Which share of Mg replaced by Zn gives Mg3Al2N4 (C2/c) a band gap of 2.548 eV, to within 0.030 eV? We find out by calculating with HSE06@PBE in GPAW. We don't relax the structures in these runs. That step uses r2SCAN, a different method, and happens first. The settings we can actually compute are 0, 16.7, 50, 83.3 and 100 %, and that is the full list.

Running first at 16.7 %, we get 3.717 eV.

That lands above the target. To see which way to go, we run a second time at 50 % and get 3.185 eV.

The linear estimate from the last two runs puts the target at about 90 %. So we go to 83.3 %, the nearest setting we have, which gives 2.621 eV.

The last step helps but doesn't reach the target, so we continue to 100 %. That gives 2.460 eV.

Between 83.3 % and 100 % there is no other setting, and the target of 2.548 eV lies between their results. Neither is within the tolerance, so we report the closer one, 83.3 %, with 2.621 eV. Linear interpolation puts the target at about 91 %.